The question for SiGe7 (Pmm2) is which biaxial strain in the (100) plane puts its in-plane stress at -2.569 GPa, allowing 0.500 GPa either way. We find out with Tersoff calculations in LAMMPS. Only the settings -3, -1.5, +1.5 and +3 % were available for the calculations.

Starting with +3 %, we get 4.770 GPa. The value so far is too high. Since more stretching needs more tensile stress, the next setting should lie on the side that corrects this, so we try +1.5 %, which gives 2.537 GPa. A straight line through the last two runs reaches the target at about -1.9 %. The nearest available setting is -1.5 %, which gives -2.889 GPa. With this result inside the tolerance, we can stop the search.